## Selection of a crystal by band gap among crystals of space group P1

To identify a crystal with a band gap of 0.812 eV (tolerance 0.100 eV) among 10 crystals of space group P1, candidates were calculated sequentially with PBEsol in GPAW. Values of mean nearest-neighbour distance for each candidate, from earlier calculations, are listed below.

| candidate | mean nearest-neighbour distance (Å) |
|---|---|
| Al3GaTeSeS2 | 2.37 |
| GeSeS | 2.29 |
| GaIn3Te3S | 2.85 |
| Zn2Sn2SbAsP2 | 2.44 |
| Be2SiGeAs3P | 2.23 |
| GeSnSeS3 | 2.29 |
| GeSnSb2Te5 | 2.92 |
| ZrHfTi2O8 | 1.91 |
| Ge2Sn2TeSeS2 | 2.58 |
| Li2AlInSeS3 | 2.35 |

For crystals of space group P1, earlier results indicate that a larger mean nearest-neighbour distance mostly goes with a smaller band gap. The next candidate is chosen on this basis.

1. Starting with ZrHfTi2O8, the result is 2.900 eV.
2. The result exceeds the target. The next candidate has a larger mean nearest-neighbour distance: Zn2Sn2SbAsP2 (2.44 Å), which gives 0.147 eV.
3. Too low. Moving to a smaller mean nearest-neighbour distance, the next run is Be2SiGeAs3P (mean nearest-neighbour distance 2.23 Å), with a result of 0.527 eV.

The search ends without a match. Based on the results so far and the selection rule, the wanted crystal should have a mean nearest-neighbour distance between 1.91 Å and 2.23 Å, but none of the remaining candidates falls in that range. The closest result was that of Be2SiGeAs3P, at 0.527 eV.